We look for a mean nearest-neighbour distance of 2.4348 Å, within 0.0400 Å, among 10 crystals of two elements. Each candidate is calculated separately. The method is SevenNet-0+D3(BJ), the program SevenNet 0.13.0. The table gives the known mean atomic mass of each candidate.

| candidate | mean atomic mass (u) |
|---|---|
| ZrO2 (Pca2_1) | 41.1 |
| CS2 (Pnma) | 25.4 |
| BaO2 (Pnma) | 56.4 |
| CO2 (Pnma) | 14.7 |
| HgO (zinc blende) | 108.3 |
| GeO2 (P6_222) | 34.9 |
| ZnO (wurtzite) | 40.7 |
| HfO2 (P4_2/mnm) | 70.2 |
| Sb2Se3 (Pnma) | 96.1 |
| CdO (wurtzite) | 64.2 |

Among crystals of two elements, a higher mean atomic mass mostly goes with a larger mean nearest-neighbour distance. Earlier results show this. It guides our choice. We start with CS2. The result is 1.5543 Å. The value is below the target. Next comes HfO2, whose mean atomic mass is higher at 70.2 u. The result is 2.0863 Å. A linear estimate through the two most recent results gives a mean atomic mass of about 99.5 u. Of the candidates still available, Sb2Se3 lies nearest at 96.1 u, and its result is 2.7132 Å. No crystal was found. The wanted mean atomic mass lies between 70.2 u and 96.1 u, judging by the results and the rule that guided the search. The untried candidates all fall outside this range. The closest was Sb2Se3, with 2.7132 Å.